# Finding the biaxial strain in the (0001) plane at which Zn2NCl (P3m1) reaches the wanted mean nearest-neighbour distance

The question is at which biaxial strain in the (0001) plane the mean nearest-neighbour distance of Zn2NCl (P3m1) reaches 2.045 Å, within 0.001 Å. I answer it with PBE+D3(BJ) calculations in GPAW 26.7.0. Keep in mind that the setup allows -1, 0, +1 and +2 % and nothing else.

I start at 0 % and get 2.052 Å.

The value so far is too high. Since stretching a crystal usually moves its atoms apart, I move to -1 %, which gives 2.045 Å. That is within the tolerance, and the search stops here.